# Determining the pressure needed for a given density of TiIr3 (Cu3Au type)

Here the aim is to adjust the pressure until the density of TiIr3 (Cu3Au type) comes within 0.02 g/cm³ of 18.53 g/cm³. Each run is a calculation with WC in GPAW. In the present case, a calculation can be run at 0, 2, 4, 6 and 8 GPa only.

Our starting point is 2 GPa, which gives 18.41 g/cm³. The value so far is too low. We know that pressure raises the density, so the next setting to try is 4 GPa. It gives 18.52 g/cm³. Since this value is close enough to the target of 18.53 g/cm³, the search is complete. It took two runs.